Searching crystals of space group I-42m for a given effective electron mass

Among 12 crystals of space group I-42m, I looked for one with an effective electron mass of 1.32 mₑ, give or take 0.08 mₑ. Each candidate was calculated separately with PBEsol in SIESTA. These are the minimum direct gap values from earlier calculations, one per candidate:

```
candidate   minimum direct gap (eV)
ScAl2BiO6                      2.58
Zr3HfO8                        4.02
LaScAl2O6                      3.09
K2CaSiO4                       3.89
Na3NbO8                        2.63
Mg2AlAgSe4                     1.80
NaHf2BiO6                      2.31
LuScAl2O6                      3.02
ScZn2CuS4                      2.09
InB3P4                         0.53
Mg2GaCuSe4                     0.98
Li3NbO4                        5.21
```

Looking at earlier results for crystals of space group I-42m, those with a larger minimum direct gap tend to have a larger effective electron mass. I used that to pick candidates. The first calculation is for LuScAl2O6. It gives 1.16 mₑ. Too low. Moving to a larger minimum direct gap, the next candidate is LaScAl2O6 (3.09 eV), which gives 1.28 mₑ. This one meets the target of 1.32 mₑ, so the search ends here after two runs.